Finding a crystal with a chosen maximum atomic spin moment among films that contain tellurium

Calculations with PBEsol in GPAW 26.7.0 are made for one candidate after another, to find which of 13 films that contain tellurium has a maximum atomic spin moment of 2.889 μB within 0.090 μB. From earlier calculations, the candidates have the following values of density of states near the Fermi level.

```
candidate        crystal structure                     film  DOS within 0.2 eV of the Fermi level (states/eV per atom)
MnTe(110)                        –  10 Å, Mn at the surface                                                      0.775
CrCdTe2(010)                   R3m                    6.7 Å                                                      0.386
MnCoTeC(100)                Pmn2_1                    7.4 Å                                                      0.769
CrFeTeSe(11-20)               P3m1                    3.9 Å                                                      1.140
Fe2TeSe(11-20)               P-6m2                    5.8 Å                                                      0.970
RbMnTe2(100)                 I-4m2                    4.3 Å                                                      0.302
V2Te2S(11-20)                P-6m2                    7.5 Å                                                      0.526
Mn3Zn2Te5(110)                   –  10 Å, Zn at the surface                                                      0.489
CdCoTe2(11-20)                 R3m                    6.4 Å                                                      1.012
CrPtTe2(11-20)               P-3m1                    8.4 Å                                                      0.711
MnCdTe2(11-20)               P-3m1                    6.2 Å                                                      0.430
Mn3Sn2Te5(110)                   –  10 Å, Sn at the surface                                                      0.597
Mn3Te2Se4(001)                   –   9 Å, Te at the surface                                                      0.664
```

For films that contain tellurium, previous results indicate that the maximum atomic spin moment is mostly smaller where the density of states near the Fermi level is higher. Candidates are chosen accordingly.

1. The first candidate is Fe2TeSe(11-20), whose maximum atomic spin moment comes out as 1.621 μB.
2. This is too low, so a crystal with a lower density of states near the Fermi level is taken next: Mn3Te2Se4(001), whose density of states near the Fermi level is 0.664 states/eV per atom. It gives 3.424 μB.
3. Drawing a straight line through the two latest results gives a density of states near the Fermi level of about 0.755 states/eV per atom. MnCoTeC(100), with 0.769 states/eV per atom, is closest among those left and yields 2.872 μB.

This matches the target of 2.889 μB within the tolerance, so the search is complete.